### Crystals of space group P-1: search for a given volume per atom

We searched 16 crystals of space group P-1 for one with a volume per atom of 12.1 Å³ (within 0.5 Å³). Candidates were calculated one after another with PBEsol in the unnamed code.

For each candidate, the mean atomic mass was known beforehand:

\begin{tabular}{lr}
\hline
candidate & mean atomic mass (u) \\
\hline
RuAs4 & 80 \\
ZrSiGeSnO8 & 37 \\
TaNb2WO8 & 57 \\
CaCuAuSn2 & 108 \\
MgMnW2O8 & 48 \\
RuP4 & 45 \\
NbBiO4 & 61 \\
TiCuF6 & 28 \\
LuV4AgO12 & 38 \\
TiVMo2O8 & 35 \\
TaVO5 & 45 \\
RuSb4 & 118 \\
Li4SeSO8 & 19 \\
CrCoPt2O4 & 71 \\
FeRh2Se4 & 83 \\
TaW12Mo & 177 \\
\hline
\end{tabular}

Earlier results had shown that, for crystals of space group P-1, the mean atomic mass and volume per atom mostly rise together, a higher mean atomic mass going with a larger volume per atom. This informed the choice.

We started with TiCuF6, which gave 13.2 Å³. The value was above the target. We moved to a lower mean atomic mass and took Li4SeSO8 (19 u), which gave 12.4 Å³. That matched the target of 12.1 Å³, and no further crystals were checked.